Which pressure puts the volume per atom of HC2 (P2_1/c) at 7.80 Å³, within 0.10 Å³? Calculations with HSE06+D3 in VASP settle it. Runs are only available at 0, 2, 4 and 6 GPa.

At 0 GPa the result is 9.70 Å³.

So far the result is too high. Because pressure lowers the volume per atom, the setting moves to 2 GPa, which gives 8.66 Å³.

A straight line through the last two runs reaches the target at about 3.7 GPa. The nearest available setting is 4 GPa, which gives 8.11 Å³.

A linear estimate from the last two runs points to about 5.1 GPa, so I ran the nearest setting, 6 GPa: 7.74 Å³.

Close enough to 7.80 Å³, so that ends the search after four runs.